We have 12 crystals of space group P3m1, and we want the one whose band gap comes to 2.990 eV, give or take 0.100 eV. Each candidate gets its own PBE calculation in SIESTA. We don't have to calculate the mean atomic mass. It is already known for all candidates:

| candidate | mean atomic mass (u) |
|---|---|
| GaIn2Sb2As | 103.0 |
| Zn5CdO6 | 44.6 |
| YScAl2O6 | 28.4 |
| LaScO3 | 46.4 |
| Mg2Zn4SeS5 | 45.8 |
| CoPtAsI | 114.0 |
| ScBN2 | 20.9 |
| In3NiAg | 102.2 |
| PdPtAsI | 125.8 |
| Mg2Cd4SeS5 | 61.5 |
| Ga2SbP | 73.0 |
| LaAgSO | 73.7 |

For crystals of space group P3m1, earlier results suggest that a higher mean atomic mass mostly goes with a smaller band gap. That tells us which candidate to try. Starting with Ga2SbP, the band gap is 0.000 eV. As the result falls short of the target, YScAl2O6, with a lower mean atomic mass of 28.4 u, is calculated next and gives 2.964 eV. That settles it: this is the crystal we were looking for, found after two runs.